### A search among crystals that contain yttrium for a target maximum zone-centre phonon frequency without LO shift

Calculations with PET-OMat-S in UPET 0.3.1 are used to find, among 16 crystals that contain yttrium, a crystal with a maximum zone-centre phonon frequency without LO shift of 314 cm⁻¹, within 30 cm⁻¹. The candidates are treated one at a time. The volume per atom of each candidate is known from earlier calculations and is listed in the following table.

```json
[
  {"candidate": "Y4Sc2InBN8", "structure": "Pm", "volume per atom (Å³)": 14.1},
  {"candidate": "LaYGa4Rh6", "structure": "P6/mmm", "volume per atom (Å³)": 17.6},
  {"candidate": "YVPb2O6", "structure": "Amm2", "volume per atom (Å³)": 16.2},
  {"candidate": "YZnPb", "structure": "Imma", "volume per atom (Å³)": 24.5},
  {"candidate": "YHf2Nb", "structure": "Pmm2", "volume per atom (Å³)": 23.1},
  {"candidate": "YCoAgB2", "structure": "I-4m2", "volume per atom (Å³)": 12.8},
  {"candidate": "YAu", "structure": "CsCl type", "volume per atom (Å³)": 23.4},
  {"candidate": "LaYTi2O6", "structure": "P4/mmm", "volume per atom (Å³)": 12.1},
  {"candidate": "YMn2Sb2", "structure": "P-3m1", "volume per atom (Å³)": 24.4},
  {"candidate": "Y2AlSi2Sn", "structure": "C2/m", "volume per atom (Å³)": 21.3},
  {"candidate": "Y2In3N5", "structure": "I4/mmm", "volume per atom (Å³)": 13.8},
  {"candidate": "Y3Al2InN6", "structure": "P31m", "volume per atom (Å³)": 15.2},
  {"candidate": "CsYAg8", "structure": "C2/m", "volume per atom (Å³)": 27.3},
  {"candidate": "KYCr2O6", "structure": "P4/mmm", "volume per atom (Å³)": 11.3},
  {"candidate": "YGaSb2", "structure": "C222_1", "volume per atom (Å³)": 25.9},
  {"candidate": "YPt2Sn2", "structure": "I4/mmm", "volume per atom (Å³)": 22.6}
]
```

Among crystals that contain yttrium, a larger volume per atom has generally been found to accompany a lower maximum zone-centre phonon frequency without LO shift in earlier results. The selection of candidates is guided accordingly.

As the first candidate, YPt2Sn2 is calculated, yielding a maximum zone-centre phonon frequency without LO shift of 213 cm⁻¹.

To raise the result, a candidate with a smaller volume per atom is selected, namely LaYGa4Rh6 (17.6 Å³). It yields 313 cm⁻¹.

LaYGa4Rh6 meets the target with 313 cm⁻¹, after two runs.